This search looks for the biaxial strain in the (001) plane at which IrGe (Pnma) has a density of 13.898 g/cm³, within 0.010 g/cm³. Each run uses r2SCAN in VASP 6.6.1. Runs are available only at -1, -0.5, 0, +0.5 and +1 %.

The first setting is 0 %. It gives 14.019 g/cm³. So far the result is too high. Because stretching a crystal usually lowers its density, the search moved to +1 %. That run gave 13.892 g/cm³. No further runs are needed. The tolerance is met.